The volume per atom of LuNbSi2O8 (I-4m2) should come to 10.90 Å³, within 0.05 Å³. The biaxial strain in the (001) plane that achieves this is sought with PBE in CP2K. At -3, -1.5, 0, +1.5 and +3 % a run is possible, and at no other setting.

The first run, at 0 %, gives 11.14 Å³.

The value so far is too high. Since stretching a crystal usually gives it more volume, the next setting is -3 %. It gives 10.69 Å³.

Drawing a straight line through the last two results puts the target at about -1.6 %. The run at -1.5 %, the nearest setting, gives 10.91 Å³.

Here the search ends, since the result is within the tolerance.